Finding the biaxial strain in the (001) plane at which Li4ZrTiSi2O10 (P4mm) reaches a target mean nearest-neighbour distance

At what biaxial strain in the (001) plane is the mean nearest-neighbour distance of Li4ZrTiSi2O10 (P4mm) 1.7670 Å, to within 0.0007 Å? We find out with LAK calculations in VASP. Runs are possible only at -2.4, -1.2, 0, +1.2 and +2.4 %.

A run at -1.2 % opens the search with 1.7706 Å. The current result is too high. It is known that stretching a crystal usually moves its atoms apart. This points to -2.4 %, which gives 1.7675 Å. This meets the target of 1.7670 Å within the tolerance, and the search stops.